## Selecting one of the crystals that contain lithium by its elastic constant C11

MACE-MPA-0 calculations in MACE 0.3.16 are run on 13 crystals that contain lithium, one at a time, until one shows an elastic constant C11 of 31 GPa within 7 GPa. From earlier calculations, the candidates have the following mean nearest-neighbour distances:

| candidate | structure | mean nearest-neighbour distance (Å) |
|---|---|---|
| LiInGe | half-Heusler | 2.758 |
| Li2NbOsS6 | R-3 | 2.392 |
| RbLi2Sb | Heusler | 3.192 |
| LiMg2Ag | Heusler | 2.889 |
| Li3Hg | Cu3Au type | 2.925 |
| LiBiO3 | R-3 | 2.126 |
| LiScIr4O8 | F-43m | 2.058 |
| LiNbO3 | R-3 | 1.966 |
| Li2TaSbO6 | R-3 | 2.000 |
| Li6In5Cd | P3m1 | 2.916 |
| LiScO2 | P4_12_12 | 1.984 |
| Li2Te | antifluorite | 2.821 |
| Li2BiPO6 | R3 | 1.849 |

Earlier calculations on crystals that contain lithium show mean nearest-neighbour distances and elastic constants C11 mostly moving in opposite directions: a larger mean nearest-neighbour distance tends to come with a lower elastic constant C11. The search relies on this. The first calculation, for LiInGe, gives an elastic constant C11 of 68 GPa. The result lies above the target. A crystal with a larger mean nearest-neighbour distance comes next, Li3Hg (2.925 Å), and gives 35 GPa. This is the crystal the search was looking for. It took two runs.